For Al2Ga3AsP4 (Cm), the task is to find the strain along [001] under uniaxial stress at which the mean nearest-neighbour distance comes to 2.3712 Å, give or take 0.0004 Å. The runs were done with PBEsol in VASP. Keep in mind that we can only run the calculations at 0, +1, +2 and +3 %, so the answer has to be one of those settings.

Starting at 0 %, the value is 2.3670 Å.

The current result is too low, and stretching a crystal usually moves its atoms apart. Putting those two together, the next setting to try was +1 %. It gave 2.3710 Å. This is close enough to the target of 2.3712 Å, and the search ends after two runs.